The question to be answered is at which share of Si replaced by Ge the maximum zone-centre vibration frequency of Si (diamond) reaches 282.36 cm⁻¹, within 10.00 cm⁻¹. It is answered by calculations with PBE in GPAW 26.7.0. The settings at which a calculation may be performed are restricted to 0, 12.5, 50, 87.5 and 100 %.

The first run, at 87.5 %, gives 364.64 cm⁻¹. The value exceeds the target, but one run does not show which way to go. A further run at 50 % is made, and 400.91 cm⁻¹ is obtained. The result moved away from the target. A run is therefore made on the other side, at 100 %, and 276.39 cm⁻¹ is obtained. This value is accepted, as it lies within the tolerance of the target. By interpolation between the runs, a value of exactly 282.36 cm⁻¹ is estimated at approximately 99.2 %.